The aim was to find the biaxial strain in the (100) plane that brings the maximum zone-centre phonon frequency without LO shift of Zr4HfO10 (I4/m) to 629.7 cm⁻¹, within 0.7 cm⁻¹. I calculated it with PBE in the unnamed plane-wave code. Only the settings 0, +0.5, +1 and +1.5 % are open to calculation here.

I started at 0 %, which gives 638.9 cm⁻¹. At the extreme setting used first, the result was too high. I therefore turned to the remaining side and ran +1 %, which gives 629.6 cm⁻¹. That result lies close enough to the target of 629.7 cm⁻¹, and the search stops after two runs. An interpolation between the runs gives about +0.989 % for exactly 629.7 cm⁻¹.